Finding the biaxial strain in the (111) plane that gives Ti (fcc) a chosen product of resistivity and mean free path

At what biaxial strain in the (111) plane does the product of resistivity and mean free path of Ti (fcc) come to 6.05 ×10⁻¹⁶ Ω m², within 0.02 ×10⁻¹⁶ Ω m²? I answered this with r2SCAN calculations in the unnamed plane-wave code. In practice, runs were possible at the following settings and no others: -0.8, 0, +0.8 and +1.6 %.

I started at 0 %, which gives 5.91 ×10⁻¹⁶ Ω m². As the value is too low and the right direction is not yet known, the next run was at -0.8 %. It gives 5.83 ×10⁻¹⁶ Ω m². The last two runs, joined by a straight line, point to about +1.40 %. At +1.6 %, the closest setting to that, the value is 6.16 ×10⁻¹⁶ Ω m². A linear estimate from the last two runs puts the target at roughly +0.80 %, so the next run was at +0.8 %, the closest setting available. It gives 6.04 ×10⁻¹⁶ Ω m². This lies close enough to the target of 6.05 ×10⁻¹⁶ Ω m², and the search was therefore stopped after four runs.